Finding the biaxial strain in the (001) plane that gives FeS2 (Pnnm) a wanted minimum direct gap

The aim is to find the biaxial strain in the (001) plane at which FeS2 (Pnnm) has a minimum direct gap of 0.9 eV, to within 0.1 eV. Runs are made with LDA in GPAW 26.7.0 with local orbitals. The crystal structures were relaxed beforehand with PBE, a different method from the one used for these values. Only the following settings can be run: -1.5, 0, +1.5 and +3 %.

At -1.5 % the result is 1.2 eV.

Next run: +1.5 %, which gives 0.9 eV. It was chosen because the first run used a setting at one end of the range and gave too high a value, so all remaining candidates lie on one side. Since this lies within the tolerance, the setting is accepted and the search ends.